Finding the shear strain between [1-100] and [0001] at which NiCu4 (R-3m) attains a chosen mean nearest-neighbour distance

This section concerns the shear strain between [1-100] and [0001] needed for the mean nearest-neighbour distance of NiCu4 (R-3m) to reach 2.519 Å, within a tolerance of 0.001 Å. I ran EAM calculations in LAMMPS at successive settings. Calculations can be carried out only at the following settings: 0, +1.2, +2.4 and +3.6 %.

The first run, at 0 %, gave 2.531 Å. Starting from an extreme setting gave a value that was too high. With every remaining setting on one side, +1.2 % was tried next, and the result was 2.528 Å. The last step moved in the right direction but not far enough, so I went on to +3.6 %, which gave 2.519 Å. The value at +3.6 %, 2.519 Å, satisfies the target. This required three runs altogether.

The table below lists all the runs described above in the order in which I carried them out.

| strain (%) | mean nearest-neighbour distance (Å) |
|---|---|
| 0 | 2.531 |
| 1.2 | 2.528 |
| 3.6 | 2.519 |